Target: a minimum direct gap of 0.830 eV within 0.100 eV, among 12 crystals of space group R-3m. Each candidate was calculated individually with r2SCAN using VASP 6.6.1. Structural relaxation was carried out beforehand with PBEsol.

Each candidate is listed below with its mean atomic mass, which was available before the search.

| candidate | mean atomic mass (u) |
|---|---|
| BaGeO3 | 52 |
| ZnSiN2 | 30 |
| ZrGeO4 | 38 |
| HgPb3S4 | 119 |
| BaCaF4 | 42 |
| TlBiSe2 | 143 |
| YScIn2N4 | 52 |
| HfTiO4 | 48 |
| YSc4N5 | 34 |
| K4NbBiCl12 | 49 |
| Cd2SeS | 84 |
| In2O3 | 56 |

The choice of candidates relied on earlier results for crystals of space group R-3m, in which the minimum direct gap is mostly smaller where the mean atomic mass is higher.

1. For BaCaF4, the first candidate, the calculated minimum direct gap is 7.388 eV.
2. The value lies above the target. TlBiSe2, whose mean atomic mass is higher at 143 u, was calculated next and gives 0.228 eV.
3. To raise the result, a candidate with a lower mean atomic mass was selected: HgPb3S4, with 119 u. It gives 0.805 eV.

With this result within the tolerance, the search is complete. It required three runs.